For Ta5Si3 (I4/mcm), we need the biaxial strain in the (110) plane at which its density comes to 13.34 g/cm³ within 0.03 g/cm³. We find it with PBE runs in Quantum ESPRESSO. Runs can only be done at -3, -2, -1 and 0 %.

A first run at 0 % returns 12.81 g/cm³. Next comes -1 %, chosen because stretching a crystal usually lowers its density and the value so far is too low. This run gives 12.98 g/cm³. Next, a linear estimate: about -3.1 %. The nearest available setting is -3 %, and it gives 13.33 g/cm³. The target of 13.34 g/cm³ is thus met within the tolerance after three runs.